## Searching crystals that contain iron for a target volume per atom

The aim is to find, among 12 crystals that contain iron, a crystal with a volume per atom of 7.709 Å³, accepted within 0.200 Å³. Each candidate is calculated separately with PBEsol, using GPAW. For all candidates, the mean atomic mass is available before the search begins. The values are as follows.

```
candidate            mean atomic mass (u)
FeRhGe (P-62m)                      77.13
Fe2Co2Ni7Cu (P-4m2)                 58.66
FeNiB2 (Pmn2_1)                     34.04
FeNi2Sn3 (Cmmm)                     88.23
Nb2FeRu (P4/mmm)                    85.68
Al2FeRh (Heusler)                   53.18
FeSiGe (Ima2)                       52.19
GaFe2Ir (Heusler)                   93.41
Fe7Ru (Im-3m)                       61.50
BaFeCoAs2 (I-4m2)                   80.39
MnFe2NiPt2 (P4/mmm)                102.58
AlFeRe2 (Pmmm)                     113.81
```

The choice of candidates is guided by earlier results for crystals that contain iron: there, a higher mean atomic mass mostly comes with a larger volume per atom.

For the first candidate, Al2FeRh, the calculation gives 12.448 Å³. To bring the value down, the next candidate should have a lower mean atomic mass. The choice is FeNiB2, at 34.04 u, which gives 7.734 Å³. This crystal is the one that was looked for, so the search ends here.